### Selecting a crystal with a prescribed elastic constant C11 from crystals that contain aluminium

The task is to identify which of 10 crystals that contain aluminium reaches an elastic constant C11 of 41.2 GPa within 6.0 GPa. Calculations with PET-OMAD-S in UPET treat one candidate at a time. The following table reports the volume per atom of each candidate from earlier calculations.

\begin{tabular}{lrr}
\hline
candidate & structure & volume per atom (Å³) \\
\hline
Al4Cu & I4/mmm & 14.901 \\
AlIn3Sb3P & P3m1 & 30.743 \\
AlIn3N4 & P3m1 & 14.233 \\
Al3Sb2As & P3m1 & 26.991 \\
TiAlCu & P3m1 & 14.346 \\
AlAgS2 & I-42d & 20.692 \\
TaAlN & P4/nmm & 12.961 \\
Al2InAsN2 & I-4m2 & 15.621 \\
Y3Al2InN6 & P3m1 & 14.952 \\
LiAlTe2 & I-42d & 29.432 \\
\hline
\end{tabular}

Within crystals that contain aluminium, earlier results link a larger volume per atom to a smaller value of elastic constant C11 in most cases. The candidates are chosen accordingly. Starting with TaAlN, the elastic constant C11 is found to be 395.7 GPa. To bring the value down, the next candidate is LiAlTe2, with a larger volume per atom of 29.432 Å³. Its result is 38.3 GPa. This crystal fulfils the condition, which concludes the search.